Among 14 crystals that contain iodine, the target is a volume per atom of 45.655 Å³ to within 0.900 Å³. Calculations use PET-OMat-S+D3(BJ) in UPET and treat one candidate at a time.

The mean atomic mass of each candidate, known beforehand, is listed here.

| candidate | mean atomic mass (u) |
|---|---|
| SrCaAsI (Pmm2) | 82.4 |
| CuAuI2 (P3m1) | 128.6 |
| Cd2PI (R3m) | 95.7 |
| SrBiIO2 (Cmcm) | 91.1 |
| SbSI (Pnma) | 93.6 |
| Mg2PbI6 (R3m) | 113.0 |
| Bi2SbAsS4I4 (Pm) | 104.2 |
| CsRbPb2I6 (P4/mmm) | 139.4 |
| Cu2HgI4 (P-42m) | 119.3 |
| Be4IBr6Cl (Pm) | 56.5 |
| Cs2V2I3Br3 (P-3m1) | 98.8 |
| LaI3 (R-3) | 129.9 |
| MgI2 (CdI2 type) | 92.7 |
| Be2AsI (P3m1) | 55.0 |

Among crystals that contain iodine, a higher mean atomic mass has mostly gone with a larger volume per atom in earlier results, and the search uses this as a guide. We start with Cd2PI: 31.198 Å³. Below target, so the search moves to CsRbPb2I6, with a higher mean atomic mass (139.4 u), and obtains 49.660 Å³. Linear estimate from the last two results: a mean atomic mass of about 129.9 u. Nearest remaining candidate: LaI3 (129.9 u). Result: 46.083 Å³. With this result the crystal in question is found, after three runs.